Exercise: at which shear strain between [1-100] and [0001] does the band gap of AlGa2N3 (P3m1) reach 3.33 eV, within 0.01 eV? Calculations with GLLB-SC in GPAW 26.7.0 answer this. The geometries come from an earlier relaxation with another method, PBE. Only the settings 0, +2.25, +4.5 and +6.75 % can be used for runs.

A first run at 0 % yields 3.57 eV. Too high already at the end setting: this leaves only the settings on one side. Trying +4.5 % next gives 3.44 eV. By a straight line through the last two runs, the target lies at about +8.3 %. Running +6.75 %, the closest available, yields 3.33 eV. This is within the tolerance, and the search stops here, after three runs.